This page records a search for the biaxial strain in the (10-10) plane at which the band gap of MgCdS2 (P3m1) comes to 2.836 eV, with a tolerance of 0.009 eV. All runs use HSE06 in the unnamed code. Any answer must be taken from the settings that can actually be run, which are -1, 0, +1 and +2 %.

Starting at 0 %, the result is 3.017 eV. This is above the target. With only one point, the direction is not yet clear, so we try +1 % next, which gives 2.927 eV.

A linear estimate from the last two runs gives about +2.0 %. The nearest setting we can use is +2 %, and it yields 2.834 eV. This meets the target of 2.836 eV within the tolerance, so no further runs are needed.